The mean nearest-neighbour distance of Sc3InN4 (C2/c) was to be brought to 2.27 Å, within 0.01 Å, by choice of the biaxial strain in the (001) plane. The runs used r2SCAN in VASP 6.6.1. No runs were possible between or beyond the listed settings, which were -1.5, 0, +1.5 and +3 %.

The search began at 0 %, which gave 2.23 Å. The value so far was too low. Since stretching a crystal usually moves its atoms apart, the next run used +3 %, which gave 2.27 Å. The result fell within the tolerance, and no further runs were needed.